The task is to determine the share of Mg replaced by Cd that brings the density of MgTe (R3m) to 5.12 g/cm³ within 0.09 g/cm³. All runs use MACE-MPA-0 in MACE 0.3.16. Calculations can be carried out for 0, 16.7, 66.7, 83.3 and 100 % only, and at no other setting.

Starting at 100 %, the calculation gives 5.41 g/cm³. The first run used an end setting of the range and the result was too high. Only settings on one side remain. The next run uses 83.3 %, which gives 5.13 g/cm³. This satisfies the tolerance, so no further runs are needed. Total: two runs.